This entry searches 10 crystals of space group I-4 for a band gap of 6.0 eV, within 0.2 eV. Each candidate is calculated in turn with G0W0@PBE in VASP 6.6.1. All calculations start from structures that had been relaxed with PBEsol. For all candidates, the mean atomic mass is known in advance. It is listed here.

| candidate | mean atomic mass (u) |
|---|---|
| AlPO4 | 20.3 |
| LiGeBO4 | 22.1 |
| SnSiO4 | 35.1 |
| AlNO4 | 17.5 |
| ZrTiS4 | 44.6 |
| BeSeO4 | 25.3 |
| AlBiO4 | 50.0 |
| Ga4InP5 | 54.9 |
| AlAsO4 | 27.7 |
| Ga2HgS4 | 66.9 |

Earlier results for crystals of space group I-4 show that a higher mean atomic mass mostly goes with a smaller band gap. This guides the choice of candidates.

First candidate: Ga4InP5, with a band gap of 2.1 eV.

This is too low. A crystal with a lower mean atomic mass is next: AlAsO4, with 27.7 u. It gives 7.7 eV.

The last two points, joined by a straight line, reach the target near a mean atomic mass of 36.0 u. SnSiO4 is the nearest candidate left (35.1 u). It gives 5.9 eV.

That is close enough to 6.0 eV. This crystal is the one looked for.